This section determines the pressure at which GaAl3N4 (Pm-3m) attains a volume per atom of 8.58 Å³, within 0.02 Å³, using PBEsol calculations carried out in CP2K. Calculations are available at 0, 4, 8 and 16 GPa and at no other settings.

We begin at 0 GPa, where the calculation yields 8.70 Å³. The value so far is too high. Since pressure lowers the volume per atom, the next setting is 4 GPa, which gives 8.57 Å³. With this result inside the tolerance, the search stops here, having taken two runs. Exactly 8.58 Å³ would, by interpolation, correspond to roughly 3.69 GPa.